# A search over the biaxial strain in the (001) plane for the volume per atom of Sr2SnO4 (I4/mmm)

The aim of this search is to find the biaxial strain in the (001) plane at which the volume per atom of Sr2SnO4 (I4/mmm) reaches 15.5 Å³, within 0.1 Å³. The question is answered with rigid-ion Morse calculations in LAMMPS. Only the settings -2, -1, 0, +1 and +2 % are available for the runs.

As a starting point, a run at 0 % yields 15.0 Å³. Stretching a crystal usually gives it more volume, as is known from physics. With the current value too low, this fixes the side on which the next setting lies, and +1 % was therefore run. Its result was 15.2 Å³.

A linear estimate from the last two points puts the target at roughly +2.5 %. The next run is therefore made at +2 %, the nearest available setting, and gives 15.4 Å³. With this result the target of 15.5 Å³ is met within the tolerance, and the search ends.

All runs described in this section appear in the following table, listed in the sequence in which they were made.

```
strain (%)  volume per atom (Å³)
0                           15.0
1                           15.2
2                           15.4
```